## Search over biaxial strain in the (001) plane for a target in-plane stress in Hf4CN3 (C2/m)

We looked for the biaxial strain in the (001) plane at which Hf4CN3 (C2/m) has an in-plane stress of -17.6 GPa, to within 2.0 GPa, using PBE in VASP. Runs were only possible at -3, -1.5, +1.5 and +3 %.

A first run was made at +3 % and gave 14.7 GPa. Because more stretching needs more tensile stress and the last result was too high, the next setting followed directly: -1.5 %. Its run gave -8.7 GPa.

Drawing a straight line through the last two results put the target near -3.2 %. The closest setting we could use was -3 %. It gave -18.7 GPa. That result met the target of -17.6 GPa, and no further runs were made.